# Target work function among films that contain silicon

This search looked among 12 films that contain silicon for one with a work function of 4.139 eV, within 0.040 eV, calculating one candidate after another with r2SCAN in VASP. Earlier calculations had already given the mean nearest-neighbour distance of every candidate. These values are listed below.

| candidate | crystal structure | film | mean nearest-neighbour distance (Å) |
|---|---|---|---|
| NiRuSi2(010) | Pmn2_1 | 16.4 Å | 2.3242 |
| TiSiGe(001) | P2/c | 4.2 Å | 2.4879 |
| TaSi2C3(11-20) | P3m1 | 4.2 Å | 1.7677 |
| Mo2Si3Ge(010) | Amm2 | 4.6 Å | 2.5153 |
| PdPtSi(100) | I-4m2 | 8.1 Å | 2.4212 |
| HfSiSe(100) | P4/nmm | 5.4 Å | 2.6405 |
| Si3Ge2C(11-20) | P3m1 | 5.5 Å | 2.1412 |
| TiPdSi2(010) | P2_1/m | 7.0 Å | 2.4199 |
| NiPdSi2(010) | Pmmn | 4.9 Å | 2.3543 |
| TiIrSi2(010) | Pmc2_1 | 9.3 Å | 2.3895 |
| TiSi2(001) | Cmcm | 3.6 Å | 2.4346 |
| HfTa2Si6(001) | C222 | 19.9 Å | 2.5827 |

Previous results for films that contain silicon indicated that the work function mostly fell as the mean nearest-neighbour distance rose, those with a larger mean nearest-neighbour distance having a smaller work function. The search followed this.

1. The search began with NiPdSi2(010), which gave 4.505 eV.
2. Since the value exceeded the target, HfTa2Si6(001), with its larger mean nearest-neighbour distance of 2.5827 Å, was taken next, giving 4.139 eV.

That result was within the tolerance, and the search among the crystals ended with this one.